The formation energy of crystals of space group Cm and the closest match to a target

A formation energy of −1.202 eV/atom, within 0.050 eV/atom, is the target for a search among 15 crystals of space group Cm. The calculations use PBEsol in Quantum ESPRESSO, one candidate after another.

The table lists the known mean atomic mass of every candidate.

| candidate | mean atomic mass (u) |
|---|---|
| Ga2SbAs2P | 74 |
| TaNb3As4P4 | 74 |
| ScAl2GaN4 | 28 |
| Al2InBN4 | 29 |
| Cs4As3Cl3 | 86 |
| Ga3In3As2P4 | 69 |
| Zr2Hf2CN3 | 74 |
| TiTa2NbC4 | 69 |
| Bi3SbTe5Se | 147 |
| RuTeS | 87 |
| TiTaNb5N7 | 57 |
| Zn4SnTe4Se | 97 |
| Ta2Nb2N5 | 69 |
| ScGaB2N4 | 24 |
| Hg10TeSe8S | 140 |

For crystals of space group Cm, earlier results link a higher mean atomic mass to a higher formation energy in most cases. The choice of the next candidate follows this trend.

First comes RuTeS. Its formation energy is −0.237 eV/atom. Since the value lies above the target, ScAl2GaN4 is chosen next for its lower mean atomic mass of 28 u. It yields −1.271 eV/atom. A straight line through the two latest results gives about 32 u for the mean atomic mass. The nearest candidate left, Al2InBN4 at 29 u, gives −0.776 eV/atom. No untried candidate has a mean atomic mass between 28 u and 29 u, the range in which the results and the search rule place the wanted crystal. The search therefore stops without a find. Of the crystals computed, ScAl2GaN4 came closest, at −1.271 eV/atom.